Selection among crystals of space group P3m1 of a crystal with a prescribed basal-plane lattice thermal conductivity at 300 K

Among 10 crystals of space group P3m1, a crystal is sought whose basal-plane lattice thermal conductivity at 300 K is 219.9 W/(m K), to within 2.0 W/(m K). For this purpose the basal-plane lattice thermal conductivity at 300 K is calculated candidate by candidate with PBEsol using VASP 6.6.1. Values of the mean atomic mass, known beforehand for every candidate, are collected in the following table.

```
candidate   mean atomic mass (u)
Mg2SeS                      39.9
Al3AsP2                     36.3
Hg3Se2S                    132.0
GaAl3As4                    56.3
B8PN7                       13.5
Al3Ga3AsP5                  43.3
Ga8AsN7                     45.7
Al5GaSb6                    77.9
Ga2InP3                     57.9
AlGa2InSb4                  96.0
```

The choice is guided by a trend seen in earlier results for crystals of space group P3m1: among them, a higher mean atomic mass mostly goes with a lower basal-plane lattice thermal conductivity at 300 K. The calculation is first performed for Hg3Se2S, yielding a basal-plane lattice thermal conductivity at 300 K of 0.7 W/(m K). This result is too low, so a crystal with a lower mean atomic mass is taken next: Al3AsP2, with a mean atomic mass of 36.3 u. It gives 52.6 W/(m K). To raise the result, a crystal with a lower mean atomic mass is required, and B8PN7, with 13.5 u, is selected. It gives 220.5 W/(m K). Since this value lies within the tolerance, the crystal is identified as the one that was sought, three runs having been made in all.